One by one, 11 crystals of space group Cmcm can be calculated with PBE+U in VASP. The question is which of them has a band gap on the k-point mesh of 0.9 eV, within 0.1 eV. Gaps under 0.1 eV are given as zero. From earlier calculations, the formation energy of each candidate is already known:

| candidate | formation energy (eV/atom) |
|---|---|
| CoAuSnF7 | -2.12 |
| GdAl10Ru2 | -0.50 |
| Cr2Cd3O7 | -1.63 |
| V2CuAgO6 | -1.59 |
| KVFeO4 | -2.12 |
| Na2Li2MnO4 | -1.80 |
| Tl2CoO4 | -1.07 |
| Eu3Al4Pt4 | -0.91 |
| Na2Nb2MnO7 | -2.60 |
| Rb2KFe2O4 | -1.57 |
| TiCo2O5 | -2.04 |

Among crystals of space group Cmcm, a higher formation energy has mostly gone with a smaller band gap on the k-point mesh in earlier results, and the search uses this to pick candidates. We begin with Eu3Al4Pt4. Its band gap on the k-point mesh comes out as 0.0 eV. The value falls short, which calls for a lower formation energy. Next comes Rb2KFe2O4, with -1.57 eV/atom, and it yields 0.7 eV. A straight line through the last two results puts the target at a formation energy of about -1.76 eV/atom. Of the crystals left, Na2Li2MnO4 comes nearest, at -1.80 eV/atom, and gives 0.5 eV. Against the rule of thumb, Na2Li2MnO4 takes us further from the target. The formation energy is evidently not the only thing that counts, and the search continues. Since the result is too low, the search turns to CoAuSnF7, whose formation energy is lower at -2.12 eV/atom. Its result is 0.9 eV. This crystal meets the target, and the search stops here.